For Ge (diamond), I'm looking for the thickness of a hydrogen-capped film with (001) faces that gives a band gap of 1.331 eV ± 0.080 eV, using PBE in GPAW with local orbitals. All structures come from an earlier relaxation with PBEsol. Calculations were possible at 4.3, 8.5, 12.8 and 17.1 Å, and at no other settings.

Starting point 12.8 Å, result 1.001 eV.

That's too low, and one run doesn't show which way to go, so the next is at 17.1 Å. It gives 0.751 eV.

The last step went the wrong way, so next is 4.3 Å, on the other side. It gives 2.340 eV.

Since the target falls between 4.3 Å and 12.8 Å, I tried 8.5 Å in between and got 1.379 eV.

That is within the tolerance, so the search stops here.